## A screen of crystals of space group Pa-3 for a chosen minimum direct gap

Among 11 crystals of space group Pa-3, the workflow searches for one with a minimum direct gap of 1.37 eV within 0.09 eV. The minimum direct gap is obtained from HSE06 calculations in VASP, one candidate at a time. The crystal structures used here were relaxed beforehand with PBE.

The following table gives the mean atomic mass of every candidate, which is known in advance.

```json
[
  {"candidate": "CdSe2", "mean atomic mass (u)": 90},
  {"candidate": "GeO2", "mean atomic mass (u)": 35},
  {"candidate": "TiO2", "mean atomic mass (u)": 27},
  {"candidate": "MgTe2", "mean atomic mass (u)": 93},
  {"candidate": "AlAs", "mean atomic mass (u)": 51},
  {"candidate": "ZnSe2", "mean atomic mass (u)": 74},
  {"candidate": "SnO2", "mean atomic mass (u)": 50},
  {"candidate": "PtAs2", "mean atomic mass (u)": 115},
  {"candidate": "HfO2", "mean atomic mass (u)": 70},
  {"candidate": "RuTe2", "mean atomic mass (u)": 119},
  {"candidate": "OsS2", "mean atomic mass (u)": 85}
]
```

Among crystals of space group Pa-3, a higher mean atomic mass has mostly gone with a smaller minimum direct gap in earlier results. This trend guides the choice of candidates.

1. Starting with HfO2, the calculated minimum direct gap is 5.98 eV.
2. To bring the value down, the next candidate should have a higher mean atomic mass. The choice is RuTe2, at 119 u, which gives 0.93 eV.
3. The last two results, joined by a straight line, meet the target at a mean atomic mass of about 115 u. Of the remaining crystals, PtAs2 (115 u) is closest. It gives 1.34 eV.

With this result inside the tolerance, the crystal is identified, and the workflow stops after three runs.